Using VASP with PBEsol, we search for the biaxial strain in the (001) plane at which the density of states near the Fermi level of TiNbAl5Cu (P4/mmm) comes to 0.82 states/eV per atom within 0.01 states/eV per atom. The calculations are limited to a fixed set of settings, namely -2, -1, 0, +1 and +2 %.

At -1 %, the starting point, the result is 0.69 states/eV per atom. The result lies below the target. To learn which way to go, we add a run at +1 %, which gives 0.77 states/eV per atom. From a linear estimate based on the last two runs, the target lies at about +2.2 %. Running at +2 %, the nearest available setting, yields 0.82 states/eV per atom. That is within the tolerance, so the search stops here.